Search over share of Ta replaced by Nb for a set volume per atom in TaSe2 (P6_3/mmc)

The aim is to find the share of Ta replaced by Nb at which the volume per atom of TaSe2 (P6_3/mmc) reaches 22.118 Å³, to within 0.008 Å³. Calculations with rev-vdW-DF2 in VASP 6.6.1 are used for this. The available settings are limited to 0, 25, 75 and 100 %.

The first run, at 25 %, gives 22.216 Å³. This is too high, and one run does not show which way to move, so a second run is made at 75 %. It gives 22.139 Å³. The straight line through the two most recent runs meets the target at about 89 %. At 100 %, the nearest setting, the result is 22.098 Å³. The target of 22.118 Å³ sits between the results for 75 % and 100 %, two neighbouring settings, and neither is close enough. 100 % gives the nearer value, 22.098 Å³. A linear fit between the two suggests about 88 %.

The complete set of runs, listed in the order performed, is as follows.

```
share replaced (%),volume per atom (Å³)
25,22.216
75,22.139
100,22.098
```